The search concerns Mo2SeS3 (single layer): which share of S replaced by Te gives a mean nearest-neighbour distance of 2.428 Å, within 0.010 Å? It is carried out with HSE06 in VASP. Only the settings 0, 16.7, 66.7, 83.3 and 100 % can be used for runs.

The first run is made at 100 %. Result: 2.610 Å. An extreme setting was used first and produced a result above the target. Only one side of the range is left to search. 83.3 % gave 2.548 Å. A straight line through the last two runs reaches the target at about 51 %. The nearest available setting, 66.7 %, gives 2.512 Å. A linear estimate from the last two runs puts the target near 28 %. The closest setting available is 16.7 %, which gives 2.431 Å. With this, the target of 2.428 Å is matched within the tolerance. The search ends here.